Here the question is which of 8 crystals that contain sulfur reaches a band gap of 4.21 eV within 0.08 eV, answered by calculating one candidate at a time with M06-SX in VASP. The geometries used here come from an earlier relaxation with r2SCAN+D3(BJ).

Below, the candidates are listed together with their mean atomic mass, which is known beforehand.

```
candidate  structure  mean atomic mass (u)
CS2           rutile                    25
HfTiS4         P-3m1                    59
TiS2       CdI2 type                    37
TaMoS4         P-3m1                    68
MoS2        P6_3/mmc                    53
HfS2       CdI2 type                    81
TaS2            R-3m                    82
TaS2        P6_3/mmc                    82
```

The choice of candidates was guided by earlier results for crystals that contain sulfur, in which those with a higher mean atomic mass mostly show a smaller band gap. The first candidate is TiS2, with a calculated band gap of 0.82 eV. Since the value is below the target, the next choice is CS2, whose mean atomic mass is lower at 25 u. The result is 4.19 eV. Because this result lies within the tolerance, this crystal is the one sought, identified after two runs.